# How the volume per atom of NiS (NiAs type) depends on biaxial strain in the (11-20) plane: status of the search

For NiS (NiAs type), I want to know at which biaxial strain in the (11-20) plane the volume per atom equals 13.316 Å³ to within 0.020 Å³. I run UPET with PET-OMat-S at a series of settings to find out. My runs are restricted to -1.2, 0, +1.2 and +2.4 %.

I started at +1.2 %, which gives 13.423 Å³.

The value so far was too high. Since stretching a crystal usually gives it more volume, I moved to 0 %, on the side this points to, and obtained 13.329 Å³.

This result lies within the tolerance, and I ended the search at this point.